We have 9 crystals that contain lead and want one whose band gap is 2.6 eV, plus or minus 0.1 eV. One candidate at a time, we calculate it with LDA in GPAW.

Each candidate's formation energy is already known from earlier calculations, and the table shows them.

```
candidate     structure  formation energy (eV/atom)
La2HfPbO6        P2_1/c                     −3.2367
GePbO4             Cmmm                     −1.5106
Ge3SnPb4           Pmm2                      0.2249
HgPbTeS             R3m                     −0.1466
Pb3SeS2           P-3m1                     −0.5839
KPbSb            P4/nmm                     −0.2606
PbAs2O6           P-31m                     −1.5507
HfPdPb     half-Heusler                     −0.5365
SrTi2PbO6         I-42m                     −3.0734
```

The choice is guided by earlier results for crystals that contain lead, in which a higher formation energy mostly came with a smaller band gap.

We start with Pb3SeS2, and its band gap comes out at 0.0 eV. Too low. We go to a lower formation energy and take La2HfPbO6, whose formation energy is −3.2367 eV/atom. That gives 2.6 eV. This result falls within the tolerance, which makes this crystal the one being looked for.